Finding the biaxial strain in the (001) plane at which SrSbP (P4/nmm) reaches a wanted density

For SrSbP (P4/nmm), we ask which biaxial strain in the (001) plane gives a density of 4.43 g/cm³, with a tolerance of 0.01 g/cm³, and answer it with LAK runs in VASP. Runs can be performed at 0, +0.8, +1.6 and +2.4 %, but not at any intermediate setting.

The first calculation, at +1.6 %, yields 4.30 g/cm³. Because stretching a crystal usually lowers its density, a value that is too low points toward +0.8 %. That run gives 4.36 g/cm³. A linear estimate from the last two results points to about −0.13 %, so we run at 0 % and obtain 4.43 g/cm³. The run at 0 % gives 4.43 g/cm³ and meets the target, so the search ends after three runs.